The aim of this part of the work was to locate the biaxial strain in the (010) plane for which the in-plane stress of WMoN2 (Imm2) equals −12.688 GPa within a tolerance of 1.000 GPa. The calculations were carried out with PBEsol in VASP 6.6.1. Since runs are possible only at -1.6, -0.8, +0.8 and +1.6 %, the answer is restricted to these values.

We began at +1.6 %, where the calculation yields 10.838 GPa.

It is known that more stretching needs more tensile stress. As the current result was too high, this pointed to −0.8 % as the next setting, and the run there gave −6.137 GPa.

Drawing a straight line through the last two points suggests that the target is reached at roughly −1.73 %. At the nearest available setting, −1.6 %, the calculation yields −12.594 GPa.

This is close enough to the target of −12.688 GPa to fall within the tolerance, which ended the search.

For completeness, every run discussed in this section is collected in the following table, arranged in the order in which it was carried out.

```json
[
  {"strain (%)": 1.6, "in-plane stress (GPa)": 10.838},
  {"strain (%)": -0.8, "in-plane stress (GPa)": -6.137},
  {"strain (%)": -1.6, "in-plane stress (GPa)": -12.594}
]
```